**Determination of the strain along [0001] under uniaxial stress at which InAlN2 (R3m) attains a prescribed mean nearest-neighbour distance**

The task is to find the strain along [0001] under uniaxial stress at which the mean nearest-neighbour distance of InAlN2 (R3m) reaches 1.9766 Å, within 0.0010 Å. This is answered by calculations with PBE+D3 in CP2K. Calculations can be carried out only at the following settings: -1.6, -0.8, 0, +0.8 and +1.6 %.

A first run is made at 0 %. It gives 1.9818 Å.

It is known that stretching a crystal usually moves its atoms apart. As the value so far is too high, the next setting lies on the side this indicates, and the run at −0.8 % gives 1.9771 Å. This result is acceptable within the tolerance, which ends the search.